Which of 12 crystals of space group Imm2 has a minimum direct gap of 1.4 eV, within 0.1 eV? We calculate the minimum direct gap one candidate at a time with LDA in Quantum ESPRESSO. From earlier calculations, the mean nearest-neighbour distance of every candidate is already known:

| candidate | mean nearest-neighbour distance (Å) |
|---|---|
| Al3Sb2As | 2.5135 |
| P3N5 | 1.6550 |
| Al3As2P | 2.3834 |
| SrCaSn2O6 | 2.1054 |
| SrCaHf2O6 | 2.1153 |
| Al3SbAsP | 2.4474 |
| Hf3Si3N8 | 1.8568 |
| YScInN3 | 2.2631 |
| Si2Ge3Sn | 2.4084 |
| AlIn2As3 | 2.4938 |
| SrCaZr2O6 | 2.1267 |
| Al2InSb3 | 2.6617 |

For crystals of space group Imm2, earlier results mostly pair a larger mean nearest-neighbour distance with a smaller minimum direct gap. Candidates are picked with this in mind. A first run on SrCaHf2O6 yields 4.2 eV. With the result too high, we turn to Al2InSb3, which has a larger mean nearest-neighbour distance (2.6617 Å). Result: 0.9 eV. A linear estimate based on the last two results gives a mean nearest-neighbour distance of about 2.5789 Å. Of the remaining crystals, Al3Sb2As is closest at 2.5135 Å, and its result is 1.1 eV. A straight line through the last two results puts the target at a mean nearest-neighbour distance of about 2.2912 Å. Of the candidates left, YScInN3 comes nearest with 2.2631 Å, and it gives 1.4 eV. Here the search ends, since this is the crystal that was looked for.